One candidate at a time, PBE calculations in CP2K 2026.2 are used to find which of 9 crystals that contain niobium reaches a formation energy of -1.8253 eV/atom, to within 0.1000 eV/atom.

For reference, the volume per atom of each candidate, known from previous calculations, is tabulated here.

| candidate | structure | volume per atom (Å³) |
|---|---|---|
| NbGeSnC | Pmm2 | 20.44 |
| Ta3NbAs4P4 | Cm | 17.25 |
| Sc3NbN4 | Pm-3m | 11.13 |
| Nb3In | Pm-3n | 18.91 |
| TaNbO4 | Pmn2_1 | 12.03 |
| NbAsSe4 | Cmmm | 25.46 |
| Li2NbOsO6 | R3 | 10.63 |
| Sr2NbGaO6 | Fm-3m | 12.82 |
| NbZn3 | Cu3Au type | 15.39 |

Among crystals that contain niobium, earlier results indicate that a larger volume per atom mostly goes with a higher formation energy. The choice of candidates was guided by this.

For Nb3In, taken first, the formation energy is found to be 0.0252 eV/atom. Since the result is too high, Sc3NbN4 follows, its volume per atom being smaller at 11.13 Å³. It gives -1.8412 eV/atom. This matches the target within the tolerance, and the search ends with this crystal.